Search over biaxial strain in the (0001) plane for a prescribed band gap of TiSiC2 (P6_3mc)

We sought the biaxial strain in the (0001) plane at which the band gap of TiSiC2 (P6_3mc) reaches 0.911 eV, within 0.020 eV, using r2SCAN calculations in Quantum ESPRESSO. Prior to these calculations, the geometries were optimised with PBEsol. Runs are available at -3, -2, -1 and 0 % and at no other settings.

The first run, at 0 %, gives 1.277 eV. Since the first run was made at an extreme setting and the value obtained was too high, the remaining settings all lie on one side. Of these, -1 % is the next, and it gives 1.192 eV. The change is in the correct direction but too small. A run at -2 %, further along, gives 1.046 eV. From the last two runs, a linear estimate puts the target at approximately -2.9 %. At -3 %, the closest available setting, the value is 0.909 eV. With the target of 0.911 eV now matched within the tolerance, the search ends after four runs.